The question is this. At which biaxial strain in the (0001) plane does the density of Sb4Se3 (R-3m) reach 6.12 g/cm³, within 0.01 g/cm³? We answer it with calculations using r2SCAN+D3(BJ) in VASP. Runs can only be made at -3, -1.5, 0, +1.5 and +3 %.

The first run, at 0 %, gives 6.07 g/cm³. Here the result is too low. Since stretching a crystal usually lowers its density, we can tell where to look rather than guess. The next run uses -3 %, and it yields 6.12 g/cm³. This is within the tolerance of the target, so the search ends after two runs.